# Solution: choosing the strain along [1-100] under uniaxial stress that gives WN2 (P-6m2) its wanted volume per atom

Question: which strain along [1-100] under uniaxial stress gives WN2 (P-6m2) a volume per atom of 9.53 Å³, within 0.01 Å³? It is answered by runs with PBEsol in the unnamed code. Results can be obtained for -1, 0, +1 and +2 %, and for no other settings.

A first calculation at 0 % yields 9.42 Å³.

The value so far is too low. Since stretching a crystal usually gives it more volume, the next setting is +1 %, which gives 9.47 Å³.

The straight line through the last two points meets the target near +2.2 %. Next, then, is +2 %, with 9.53 Å³.

This is within the tolerance, so the search ends here.